**Setting the lattice parameter c of TaNbO5 (Immm) by variation of pressure**

This entry records a search for the pressure at which TaNbO5 (Immm) has a lattice parameter c of 13.1844 Å, to within 0.0050 Å. All runs use MACE-MPA-0 in MACE. Calculations could be carried out only at the following settings: 0, 1.5, 3 and 4.5 GPa.

Starting at 0 GPa, the calculation yielded 13.2457 Å.

Since the value so far is too high and pressure usually shortens the lattice parameters, the search continued with 1.5 GPa. This run gave 13.2130 Å.

A straight line through the last two runs reaches the target at about 2.8 GPa. The nearest available setting, 3 GPa, gave 13.1820 Å.

This result falls within the accepted tolerance around the target of 13.1844 Å. No further setting was tested.

The runs described above are listed below in the order in which they were carried out.

\begin{tabular}{lr}
\hline
pressure (GPa) & c (Å) \\
\hline
0 & 13.2457 \\
1.5 & 13.2130 \\
3 & 13.1820 \\
\hline
\end{tabular}